Screening crystals of two elements for a target band gap

Which of the 13 crystals of two elements reaches a band gap of 0.56 eV, within 0.10 eV? To answer this, AK13 calculations in VASP 6.6.1 are run for one candidate at a time. The crystal structures had been relaxed with r2SCAN before these calculations.

Each candidate's mean atomic mass, known beforehand, appears in the table below.

| candidate | mean atomic mass (u) |
|---|---|
| InSe (Pnnm) | 96.90 |
| InSb (zinc blende) | 118.29 |
| Si7Sn (Pmm2) | 39.41 |
| InN (wurtzite) | 64.41 |
| Pd3Sn (Cu3Au type) | 109.49 |
| HgS (R3m) | 116.33 |
| ZnS (zinc blende) | 48.72 |
| InP (P4_2/mnm) | 72.90 |
| InP (zinc blende) | 72.90 |
| SiC (P4_2/mnm) | 20.05 |
| Y2O3 (P-3m1) | 45.16 |
| ZnTe (P6_3mc) | 96.49 |
| BaP (P-6m2) | 84.15 |

The choice draws on earlier results for crystals of two elements: those with a higher mean atomic mass mostly show a smaller band gap. The search opens with Si7Sn, which gives 1.16 eV. The value lies above the target, so the search turns to a higher mean atomic mass and takes Y2O3, at 45.16 u. This gives 5.33 eV. With Y2O3, the result moves away from the target, so the mean atomic mass cannot be all that matters. The search proceeds. Since the result is above the target, the next candidate has a higher mean atomic mass. The choice is InSb (118.29 u), which gives 0.29 eV. From a linear estimate through the last two results, the target lies near a mean atomic mass of 114.37 u. The closest remaining candidate is HgS, at 116.33 u, which gives 0.59 eV. This crystal is the one the search was looking for, found after four runs.